### Search among crystals of space group P3m1 for a specified formation energy

This section describes a search among 16 crystals of space group P3m1 for a formation energy of -0.47 eV/atom (tolerance 0.04 eV/atom). Candidates were calculated sequentially with PBEsol in VASP 6.6.1. The following table lists, for each candidate, the volume per atom established in earlier calculations.

```
candidate	volume per atom (Å³)
AlCuAg	14.547
Al3NiPt	14.744
Zr3V3C4	12.896
Ti3Ta3C4	12.538
Ti5NbAl2C4	12.549
AgSbSe2	28.924
ZnCd2TeS2	25.777
CoCuAgBi	17.465
Ni2Ru5Si2Ge2	13.337
NbAlMo	16.038
AgAuPd2Sb2	18.160
HfMoN	13.427
CdHg2Te2S	31.301
Al2GaSb3	29.083
Sc3Al3Ga2N8	12.064
AlGaSbP3	23.183
```

Previous results for crystals of space group P3m1 show a general tendency for the formation energy to be higher when the volume per atom is larger, and candidates were chosen with this in mind. The first candidate is AgAuPd2Sb2, for which the formation energy comes out at -0.14 eV/atom. As the result exceeds the target, we turned to Ni2Ru5Si2Ge2, whose volume per atom is smaller (13.337 Å³). The calculated value is -0.24 eV/atom. Since the result is too high, a candidate with a smaller volume per atom was selected, namely Sc3Al3Ga2N8 (12.064 Å³), which gives -1.32 eV/atom. Joining the last two points by a straight line suggests a volume per atom of roughly 13.066 Å³. We therefore calculated Zr3V3C4 (12.896 Å³), the closest of those left, obtaining -0.46 eV/atom. This crystal is therefore the one sought, and the search ends here.